Search for a target entropy at 298 K among crystals of space group R-3m that contain oxygen

The aim is to find which of 15 crystals of space group R-3m that contain oxygen has an entropy at 298 K of 38 J/(K·mol of atoms), within 1 J/(K·mol of atoms). The entropy at 298 K is calculated for one candidate at a time with PET-OMAD-S in UPET. For all candidates the mean atomic mass is known in advance. The values are:

| candidate | mean atomic mass (u) |
|---|---|
| MgZnO2 | 30.42 |
| KYO2 | 40.00 |
| CoPdO2 | 49.34 |
| Ba2CuIO2 | 82.85 |
| BaHgO2 | 92.48 |
| SrHgO2 | 80.05 |
| NaRhO2 | 39.47 |
| LiAlO2 | 16.48 |
| CaHgO2 | 68.17 |
| NaTlO2 | 64.84 |
| NaScO2 | 24.99 |
| NaCoO2 | 28.48 |
| AlCuO2 | 30.63 |
| LaOF | 57.97 |
| RbTlO2 | 80.46 |

Earlier results for crystals of space group R-3m that contain oxygen show that those with a higher mean atomic mass mostly have a higher entropy at 298 K. This was used to guide the choice.

Starting with NaScO2, the calculated entropy at 298 K is 18 J/(K·mol of atoms). Too low a value calls for a higher mean atomic mass. The next candidate, Ba2CuIO2 with 82.85 u, gives 38 J/(K·mol of atoms). The search ends here, as this crystal fits the target. In total, two runs were made.